Goal: a band gap of 2.83 eV (within 0.02 eV) for Mg2SeS (Pmmn), to be reached by adjusting the thickness of a film with (010) faces. All runs used HSE06 in VASP. Structures used here came from an earlier relaxation with PBEsol. Only the settings 5.3, 10.6, 16 and 21.3 Å were available for runs.

A first calculation at 10.6 Å gave 2.97 eV. Since the value was too high and one run gave no direction, the next run was placed at 5.3 Å. Result: 3.39 eV.

Stepping the wrong way had made things worse, so 16 Å, on the opposite side, was tried next and gave 2.86 eV. The last step went the right way but not far enough, so the next run was at 21.3 Å, further on. It gave 2.82 eV. That met the target within the tolerance. The search was closed after four runs.

Each run described above is listed here in the order it was done.

```
thickness (Å),band gap (eV)
10.6,2.97
5.3,3.39
16,2.86
21.3,2.82
```